Here we have 10 crystals of the CdI2 type, and we look for one with a net spin moment per atom of 1.13 μB, within 0.05 μB. The net spin moment per atom is calculated for one candidate at a time with PBE in GPAW.

The table below lists the volume per atom for each candidate, taken from earlier calculations.

```
candidate  volume per atom (Å³)
FeCo2                    11.312
CoGe2                    14.834
CoRu2                    12.960
Mg2Co                    17.124
Co2Ru                    12.050
Co2Pd                    12.628
MnFe2                    11.296
Ni2Pt                    12.814
Co2Cu                    11.324
Co2Ag                    13.358
```

Earlier results tell us something useful about crystals of the CdI2 type: when the volume per atom is larger, the net spin moment per atom is mostly smaller. This guides which candidate we pick.

The first candidate is Co2Ru, which gives 1.00 μB.

To bring the value up, we go to a crystal with a smaller volume per atom: Co2Cu, at 11.324 Å³. This gives 1.09 μB.

So this is the crystal we were looking for, and the search stops here after two runs.